Target: a minimum direct gap of 3.51 eV, within 0.10 eV. The candidates are 9 crystals of space group Cm. Their minimum direct gap is calculated one by one with PBE0 in the unnamed code. The geometries were not relaxed in these runs. They had been relaxed with PBE before.

Known values of the mean atomic mass for the candidates are these.

| candidate | mean atomic mass (u) |
|---|---|
| ScAlIn2N4 | 45 |
| Sc2Al3BN6 | 22 |
| AlIn2BN4 | 40 |
| Al3Ga2BN6 | 26 |
| NaLaZr2O6 | 44 |
| Y2Al3BN6 | 29 |
| Zn6Al3GaO12 | 33 |
| AlGaIn2N4 | 48 |
| YAlIn2N4 | 50 |

Earlier results cover crystals of space group Cm. In them, a smaller minimum direct gap usually accompanies a higher mean atomic mass. That trend guides which candidate comes next.

1. First candidate: Al3Ga2BN6. The calculation gives 5.29 eV.
2. This lies above the target. The search moves to a higher mean atomic mass. The candidate is AlIn2BN4 (40 u), and it gives 2.36 eV.
3. A linear estimate from the last two results points to a mean atomic mass near 35 u. The closest candidate left is Zn6Al3GaO12, with 33 u. Its result is 3.93 eV.

The search ends without a match. The results so far and the search rule put the wanted mean atomic mass between 33 u and 40 u. No untried candidate falls in that range. The closest result came from Zn6Al3GaO12, at 3.93 eV. The search took three runs.